The goal is an effective electron mass of 0.44 mₑ, within 0.03 mₑ, among 9 crystals that contain ruthenium. The candidates are calculated one by one with r2SCAN in VASP. From previous calculations we already know the minimum direct gap of each candidate. These values are listed here.

```
candidate     structure  minimum direct gap (eV)
TiRuO3              R3c                      0.6
ZrRuTe     half-Heusler                      1.4
NbRuAs     half-Heusler                      1.9
RuAs2              Pnnm                      0.9
TaRuP      half-Heusler                      1.9
TaRuBi     half-Heusler                      1.1
TiRuO3              R-3                      0.7
TiAl2Ru           F-43m                      0.6
NbRuBi     half-Heusler                      1.7
```

Since earlier results for crystals that contain ruthenium show that those with a larger minimum direct gap mostly have a smaller effective electron mass, we let the minimum direct gap guide which candidate comes next. Starting with TiRuO3 (R-3), the effective electron mass is 1.08 mₑ. That is too high, so a crystal with a larger minimum direct gap is next: ZrRuTe, whose minimum direct gap is 1.4 eV. It gives 0.43 mₑ. This is the crystal we were looking for, so the search ends here, after two runs.